Among 12 crystals that contain silicon, I searched for one whose Young's modulus equals 82.31 GPa to within 7.00 GPa, using PET-OMAD-S calculations in UPET 0.3.1, one candidate at a time. For reference, the candidates and their formation energy, known from earlier calculations, are:

| candidate | structure | formation energy (eV/atom) |
|---|---|---|
| Zr4SiC | Imma | -0.4241 |
| Pt6Si2Ge | P-6 | -0.5798 |
| W3Mo2Si10 | C2/m | -0.5061 |
| Si3GeSn3 | Cm | 0.0976 |
| Mg4SiSn3N8 | R3m | -0.4790 |
| TiMoSiGe | P3m1 | -0.3714 |
| Si4GeC | C222_1 | 0.0850 |
| TaMoSi | Fmmm | -0.4843 |
| SiGeSnN4 | Cc | -0.2769 |
| HfNb3Si4 | Pm | -0.7385 |
| Si3Ge4Pb | P3m1 | 0.1649 |
| NbMoSi | P-62m | -0.6009 |

Earlier results for crystals that contain silicon show that those with a higher formation energy mostly have a lower Young's modulus. I used this to guide the choice of the next candidate. The Young's modulus of SiGeSnN4, the first candidate, is 191.31 GPa. The value is above the target. Moving to a higher formation energy, I calculated Si4GeC, whose formation energy is 0.0850 eV/atom, and found 177.64 GPa. Since the result exceeds the target, the next candidate has a higher formation energy. I took Si3Ge4Pb (0.1649 eV/atom) and obtained 85.17 GPa. With this result, the crystal meets the target value 82.31 GPa, and no further candidates were needed.